## On the strain along a shortest lattice vector under uniaxial stress required for a given minimum direct gap of BN (single layer)

I searched for the strain along a shortest lattice vector under uniaxial stress that gives BN (single layer) a minimum direct gap of 4.74 eV, accepting a deviation of 0.01 eV. All runs used PBE with CP2K 2026.2. The available settings are limited to -2.4, -1.2, 0, +1.2 and +2.4 %, so the answer has to be taken from among these.

At +1.2 %, the calculation gives 4.64 eV.

The value is below the target. Since one point does not indicate the direction, I tried -1.2 % next, which gave 4.71 eV.

Drawing a straight line through the two most recent points puts the target near -2.2 %, so the next run is at -2.4 %, the closest setting available, and it yields 4.74 eV.

With the result inside the tolerance, the search stops at this point.